One candidate at a time, WC runs in GPAW look for a crystal among 8 crystals with the fcc structure with an elastic constant C12 of 199.0 GPa, within 6.0 GPa.

Earlier calculations already provide the volumes per atom of the candidates, shown here:

```
candidate  volume per atom (Å³)
Ti                       16.646
Hf                       21.742
Ni                       10.468
Pt                       15.199
Ru                       13.450
Ir                       14.143
Sc                       23.573
Pd                       14.709
```

Among crystals with the fcc structure, those whose volume per atom is larger have mostly shown a lower elastic constant C12 in earlier results. The search uses this as a guide.

The first candidate, Hf, gives 91.3 GPa.

Since the result falls short of the target, the next candidate is chosen with a smaller volume per atom. This is Pt, with a volume per atom of 15.199 Å³, and its calculation yields 243.0 GPa.

From the last two results, a straight line points to a volume per atom near 17.097 Å³. Ti is nearest among those left, with 16.646 Å³, and gives 105.4 GPa.

Search closed without a match. The results so far and the search rule place the wanted crystal at a volume per atom between 15.199 Å³ and 16.646 Å³, but none of the untried candidates falls in that range. The closest result was that of Pt, at 243.0 GPa.